Setting the Drude plasma energy of ScAs (rock salt) by varying the biaxial strain in the (001) plane

The task is to find the biaxial strain in the (001) plane at which ScAs (rock salt) has a Drude plasma energy of 2.55 eV, to within 0.02 eV. Each run uses r2SCAN in the unnamed code. Runs can only be done at -2.4, -1.2, 0, +1.2 and +2.4 %. Nothing in between is available.

The search begins at 0 %, with a result of 2.59 eV. The value is above the target. To find the direction, a second run is made at +1.2 %, giving 2.47 eV. Neither 0 % nor +1.2 %, adjacent among the available settings, gives a result within the tolerance, although their results enclose 2.55 eV. The closer of the two is 0 % with 2.59 eV. A linear estimate places the crossing at about +0.4 %.